The density of states near the Fermi level of crystals that contain niobium: locating a chosen value

Among 12 crystals that contain niobium, the aim is to find one with a density of states near the Fermi level of 0.67 states/eV per atom, within 0.05 states/eV per atom, by calculating the density of states near the Fermi level with PW91 in SIESTA for one candidate after another. All structures had first been relaxed with PBE. Each candidate's mean atomic mass is known beforehand and appears in the table below.

```json
[
  {"candidate": "TiNb3Ru5Mo (Pm)", "mean atomic mass (u)": 92.79},
  {"candidate": "NbRuPb2O6 (P4/mmm)", "mean atomic mass (u)": 70.44},
  {"candidate": "HfNbC2 (P-6m2)", "mean atomic mass (u)": 73.85},
  {"candidate": "Ta4NbC5 (I4/mmm)", "mean atomic mass (u)": 87.68},
  {"candidate": "HfNb (CsCl type)", "mean atomic mass (u)": 135.70},
  {"candidate": "HfNb (R-3m)", "mean atomic mass (u)": 135.70},
  {"candidate": "TaNbO4 (Cmmm)", "mean atomic mass (u)": 56.31},
  {"candidate": "ScNbSi2 (Pmc2_1)", "mean atomic mass (u)": 48.51},
  {"candidate": "NbO2 (rutile)", "mean atomic mass (u)": 41.63},
  {"candidate": "TaNbCo6 (P4/mmm)", "mean atomic mass (u)": 78.43},
  {"candidate": "Ta2NbRu3 (P4/mmm)", "mean atomic mass (u)": 126.34},
  {"candidate": "TaNb2C3 (Immm)", "mean atomic mass (u)": 67.13}
]
```

The choice is guided by earlier results for crystals that contain niobium: in these, a higher mean atomic mass mostly comes with a higher density of states near the Fermi level.

The first candidate is Ta2NbRu3, and its density of states near the Fermi level comes out as 0.75 states/eV per atom. Since the result is too high, the next candidate has a lower mean atomic mass. This is TiNb3Ru5Mo, at 92.79 u, and it gives 0.68 states/eV per atom. The crystal thus meets the target within the tolerance, and the search ended.